Target: a minimum direct gap of 0.193 eV ± 0.005 eV for AlInAs2 (R3m). The setting varied is biaxial strain in the (0001) plane, and each run is an optB88-vdW calculation in VASP 6.6.1. The available settings are limited to -1, 0, +1 and +2 %.

Run 1 is at 0 % and gives 0.273 eV. Too high so far. To establish the direction, a second point is taken at -1 %, which yields 0.297 eV. Reversing direction, the next calculation is at +2 %. It gives 0.190 eV. That lies close enough to 0.193 eV, and the search stops after three runs. Between the runs, an interpolated estimate for exactly 0.193 eV is +1.93 %.